Biaxial strain in the (010) plane as a handle on the strain normal to the plane of ZrHf2Al (Pmm2)

Using PBEsol in Quantum ESPRESSO 7.5, we vary the biaxial strain in the (010) plane for ZrHf2Al (Pmm2) until its strain normal to the plane comes to 1.00 %, within 0.10 %. The set of possible settings is limited to -1.6, -0.8, +0.8 and +1.6 %.

Our first run is at -1.6 %. It yields 1.38 %.

The value so far is too high. Since a crystal that is stretched in a plane usually gets thinner across it, the next run uses -0.8 %, which gives 0.71 %.

There is no setting that works here. The target of 1.00 % falls between the results for -1.6 % and -0.8 %, two neighbouring settings, and both miss it by more than the tolerance. -0.8 % is nearer, at 0.71 %. A straight-line estimate gives about -1.15 %.